The task is to find, among 10 crystals of three elements, one with a minimum direct gap of 1.5 eV, to within 0.1 eV. Each candidate is calculated separately with rMS-RPBEl in VASP. The crystal structures were relaxed beforehand with HSE06, a different method from the one used for the values here. Each candidate's mean atomic mass is known from the start and appears in the following table.

| candidate | structure | mean atomic mass (u) |
|---|---|---|
| VInO4 | I4_1/a | 38 |
| Ga2B3N5 | Cm | 24 |
| ScInS2 | P6_3/mmc | 56 |
| SrW2O6 | C2/m | 61 |
| ZrCdO3 | R-3 | 50 |
| Hf2CN4 | P-3m1 | 61 |
| Ag2SeO4 | Fddd | 51 |
| CdZnS2 | I-42d | 60 |
| SrSnO3 | I4/mcm | 51 |
| MgZrO3 | R-3 | 33 |

Within crystals of three elements, the minimum direct gap has mostly been smaller where the mean atomic mass is higher, according to earlier results. This rule, limited to crystals of three elements, steers the choice of candidates.

We begin with ZrCdO3. Its minimum direct gap comes out as 3.7 eV. Since the result lies above the target, we turn to a crystal with a higher mean atomic mass. This is SrW2O6, at 61 u, and it gives 1.5 eV. This is close enough to 1.5 eV, so this crystal is the answer to the search.